Using PET-OMat-S as run in UPET, calculations are performed for Ti2Nb2VN5 (I4mm) at several values of the biaxial strain in the (100) plane until its strain normal to the plane lies within 0.200 % of 0.942 %. It should be kept in mind that the runs are restricted to the settings -2, -1, +1 and +2 %.

The initial run is made at +1 % and gives -0.767 %. A crystal that is stretched in a plane usually gets thinner across it, as is known from physics. With the current value too low, this fixes the side on which the next setting lies, and -1 % was therefore run. Its result was 0.840 %. This is within the tolerance, and the search ends here after two runs.